The target is a change in volume per atom of 4.43 %, within 0.20 %. There are 10 point defects in crystals that contain sulfur to choose from. Candidates are calculated one by one, using PBE+D3(BJ) in VASP. The table below shows the distance to the site's neighbours for each candidate. These values come from earlier calculations.

\begin{tabular}{lrrr}
\hline
candidate & crystal structure & defect & mean distance to neighbours (Å) \\
\hline
HfSnSe2S2 & Pm & Ti-doped, cell of 24 atoms & 2.53 \\
TaWSe3S & P3m1 & Bi-doped, cell of 24 atoms & 2.74 \\
NbSeS & R3m & 25\% P & 2.44 \\
W4Se3S5 & P3m1 & Cl-doped, cell of 36 atoms & 2.54 \\
HfSeS & P-6m2 & Cl-doped, cell of 24 atoms & 2.66 \\
NbSbS4 & P3m1 & Ti-doped, cell of 24 atoms & 2.47 \\
GaInS2 & R3m & Si-doped, cell of 28 atoms & 2.31 \\
ReW3S8 & Pmm2 & 12.5\% Cl & 2.69 \\
MoSeS & P3m1 & 8.33\% V & 2.36 \\
VW2MoS8 & Pmm2 & Sb-doped, cell of 24 atoms & 2.54 \\
\hline
\end{tabular}

For point defects in crystals that contain sulfur, earlier results link two properties. When the distance to the site's neighbours is larger, the change in volume per atom is mostly larger. The search follows this trend.

The first calculation is for Cl-doped W4Se3S5. It gives a change in volume per atom of 0.11 %.

Too low. The next candidate needs a larger distance to the site's neighbours. That is Bi-doped TaWSe3S, at 2.74 Å. Its result is 4.40 %.

That is close enough to 4.43 %. So this crystal is the answer. It took two runs.